For CoCu (WC type), I searched for the biaxial strain in the (11-20) plane that brings the mean nearest-neighbour distance to 2.4402 Å ± 0.0010 Å. All runs used PBEsol in VASP 6.6.1. I can only run calculations at the following settings: -2.4, -1.6, -0.8 and 0 %.

At 0 %, the first result was 2.4596 Å. The last value was too high. Because stretching a crystal usually moves its atoms apart, I chose -0.8 % for the next run, and it gave 2.4495 Å. The linear estimate from the two latest runs is -1.54 %. Taking the nearest setting, -1.6 %, I obtained 2.4400 Å. The result lies within the tolerance of the target, so no further runs are needed.